Finding the share of W replaced by Au that gives W (bcc) a wanted lattice parameter a

The task: find the share of W replaced by Au at which W (bcc) has a lattice parameter a of 3.280 Å, to within 0.006 Å. Each run is a PBE calculation in the unnamed plane-wave code. Only the settings 0, 37.5, 62.5, 87.5 and 100 % are available for runs.

At 62.5 %, the first result is 3.251 Å. That is too low, and one run does not show which way to go, so we try 100 %. It gives 3.301 Å.

A linear estimate from the last two runs points to about 84 %, so we run at 87.5 %, the closest setting, and get 3.282 Å. That is close enough to the target of 3.280 Å, and we are done after three runs.